To find the biaxial strain in the plane normal to [001] at which the volume per atom of CsPbCl3 (cubic perovskite) comes to 39.3 Å³ within 0.1 Å³, we ran PBE calculations in the unnamed plane-wave code. The possible settings were 0, +0.6, +2.4 and +3 %, and runs were restricted to these.

The search began at 0 %. The result was 37.7 Å³. Because stretching a crystal usually gives it more volume and the last result was too low, the next setting followed directly: +0.6 %. Its run gave 38.1 Å³. A straight line through the last two runs reached the target at about +2.40 %. The nearest available setting was +2.4 %, which gave 39.3 Å³. With that, the target was met and the search was closed.

For reference, all runs are given below in the order in which they were performed.

```
strain (%)  volume per atom (Å³)
0                           37.7
0.6                         38.1
2.4                         39.3
```